Which pressure gives AlSb (zinc blende) the wanted volume per atom

We search for the pressure that brings the volume per atom of AlSb (zinc blende) to 28.715 Å³, with a tolerance of 0.050 Å³. Each run uses PET-OMAD-S in UPET 0.3.1. The choice of settings is limited to 0, 0.5, 1 and 2 GPa.

We start at 0 GPa and obtain 29.152 Å³. So far the result is too high. We know that pressure lowers the volume per atom. This points to 0.5 GPa as the next setting, which gives 28.844 Å³.

Still on the same side of the target, we go on to 2 GPa. This gives 28.093 Å³. Between 0.5 GPa and 2 GPa the target must be reached, so 1 GPa comes next. It gives 28.573 Å³. Between the neighbouring settings 0.5 GPa and 1 GPa the result passes the target of 28.715 Å³, yet neither falls within the tolerance. The closer one is 0.5 GPa, at 28.844 Å³. By linear interpolation the target would be reached at about 0.74 GPa.